## Identifying a crystal with a chosen work function among films that contain zinc

The work function is to be calculated, candidate by candidate, for 9 films that contain zinc until one matches 4.91 eV within 0.06 eV. All runs use PBEsol in the unnamed plane-wave code.

Earlier calculations give the mean nearest-neighbour distance of each candidate:

```
candidate             crystal structure                     film  mean nearest-neighbour distance (Å)
Lu4Zn2CuIr(10-10)                  R-3m                    6.9 Å                                 2.79
MgZnCuO3(11-20)                    P3m1                    8.0 Å                                 1.89
Ti2ZnSn(110)                       Pmmm                    4.7 Å                                 2.71
Zn2Cu2AgPdPt2(110)                    –   9 Å, Pd at the surface                                 2.59
Sr3Zn4Sb4(110)                     Immm                    6.6 Å                                 2.81
BaMgZnGe2(100)                        –   9 Å, Zn at the surface                                 2.76
Mn2ZnS3(001)                       Immm                   16.0 Å                                 2.42
Li2Zn5Ga5Cu3Ir5(100)                  –  10 Å, Li at the surface                                 2.57
ZnPdRuPb(110)                      P4mm                   11.4 Å                                 2.64
```

Prior data on films that contain zinc link a larger mean nearest-neighbour distance with a smaller work function in most cases. This relation directs the search. First, BaMgZnGe2(100) is calculated, yielding 3.47 eV. Since the value lies below the target, we choose MgZnCuO3(11-20), a crystal with a smaller mean nearest-neighbour distance (1.89 Å). It returns 4.91 eV. After two runs, this crystal is identified as the one sought.